Which biaxial strain in the (001) plane brings the in-plane stress of MgZnSn4O10 (Amm2) to 4.31 GPa? We accept results within 0.50 GPa. Each run is done with UPET at the PET-OMat-S level. The list of possible settings is fixed: -2, -1, +1 and +2 %. Runs at other settings are not possible.

The first run, at -1 %, gives -2.33 GPa. The search stands at a value that is too low. It is known that more stretching needs more tensile stress. Following that, the next setting is +2 %. It gives 4.43 GPa. That is within the tolerance of the target. The search ends here. An interpolation between runs places the exact value of 4.31 GPa at about +1.95 %.